This search looks among 11 films with (100) faces that contain tin for one whose surface energy is 0.39 J/m² within 0.08 J/m², calculating candidates one by one with PET-MAD-S 1.6 in UPET 0.3.1.

The mean nearest-neighbour distance of each candidate is known from earlier calculations and is listed in the following table.

```
candidate	crystal structure	film	mean nearest-neighbour distance (Å)
PdSn(100)	Pnma	12.2 Å	2.6723
Pd2GeSn(100)	Pmn2_1	3.6 Å	2.5171
LaPdRuSn2(100)	I-4m2	6.7 Å	2.6781
GeSnO4(100)	Cmmm	12.9 Å	1.9019
Y2AlGe2Sn(100)	C2/m	20.8 Å	2.8274
Si2SnC3(100)	Imm2	4.9 Å	1.8583
Sn(100)	Imma	8.6 Å	3.0108
Si2Ge2SnC(100)	Imm2	7.7 Å	2.0822
Mg6SiGeSn(100)	Imm2	9.2 Å	2.7203
Sn4PbTe4Se(100)	I4mm	6.8 Å	2.8690
Mg2SiSnN4(100)	I-4	11.8 Å	1.8613
```

Earlier results for films with (100) faces that contain tin show that those with a larger mean nearest-neighbour distance mostly have a lower surface energy, and this guided the choice of candidates. Starting with LaPdRuSn2(100), the calculated surface energy is 1.19 J/m². With the result too high, the search moves to Sn4PbTe4Se(100), whose mean nearest-neighbour distance of 2.8690 Å is larger, and obtains 0.41 J/m². This crystal therefore meets the target of 0.39 J/m², which completes the search after two runs.